# Screening crystals of three elements for a given effective hole mass

Among 12 crystals of three elements, I searched for one whose effective hole mass equals 1.974 mₑ to within 0.070 mₑ, using WC calculations in FLEUR, one candidate at a time. Prior to these calculations, the crystal structures were relaxed with PBE. For reference, the candidates and their minimum direct gap, known from earlier calculations, are:

| candidate | minimum direct gap (eV) |
|---|---|
| Al4Sb3As (P-43m) | 0.781 |
| SiPbO3 (cubic perovskite) | 3.155 |
| ZnCdTe2 (P3m1) | 0.502 |
| Tl3Br2Cl (P-6m2) | 2.013 |
| GaInO3 (P6_3/mmc) | 1.433 |
| LaScO3 (P-3m1) | 2.963 |
| CaTiO3 (cubic perovskite) | 2.293 |
| Al2GaAs3 (P3m1) | 0.826 |
| K2NaCl3 (I4/mmm) | 4.817 |
| LiInO2 (P-6m2) | 0.737 |
| Al2PN (P-4m2) | 1.604 |
| PbTiO3 (cubic perovskite) | 1.624 |

I picked the next candidate using a trend seen in earlier results for crystals of three elements, where those with a larger minimum direct gap mostly also have a larger effective hole mass.

For the first candidate, Al2GaAs3, the calculation gives 0.151 mₑ. Because this is too low, I picked SiPbO3 next, with a larger minimum direct gap (3.155 eV). The calculation yields 0.485 mₑ. To raise the result, I turned to K2NaCl3, which has a larger minimum direct gap of 4.817 eV. Its result is 1.926 mₑ. With this result, the crystal meets the target value 1.974 mₑ, and no further candidates were needed.